### Screening crystals that contain carbon by elastic constant C13

Among 11 crystals that contain carbon, one with an elastic constant C13 of 57.23 GPa is sought, within 6.00 GPa. The elastic constant C13 comes from PET-OMAD-S runs in UPET 0.3.1, one candidate after the other.

Each candidate's volume per atom is already known from earlier calculations, as listed below.

\begin{tabular}{lr}
\hline
candidate & volume per atom (Å³) \\
\hline
TaWCO (P3m1) & 12.464 \\
Cd4CCl4 (I4/mmm) & 18.580 \\
ZrVC2 (P4/mmm) & 10.830 \\
SnC3 (P-4m2) & 10.155 \\
SrP2C (R-3m) & 29.763 \\
MoSiC2 (R3m) & 11.429 \\
Ti3Mo3P4C2 (P-3m1) & 12.961 \\
LuZnAlC2 (P-4m2) & 13.830 \\
Ge4SnC (I-4m2) & 20.311 \\
Zr3PC (R3c) & 17.448 \\
WMoC (I-4m2) & 12.249 \\
\hline
\end{tabular}

For crystals that contain carbon, earlier results link a larger volume per atom to a lower elastic constant C13 in most cases, which helps pick the next candidate.

Starting with WMoC gives 186.34 GPa.

The result exceeds the target, so a crystal with a larger volume per atom follows. Cd4CCl4, with 18.580 Å³, gives 54.29 GPa.

That matches 57.23 GPa within the tolerance. The search stops after two runs.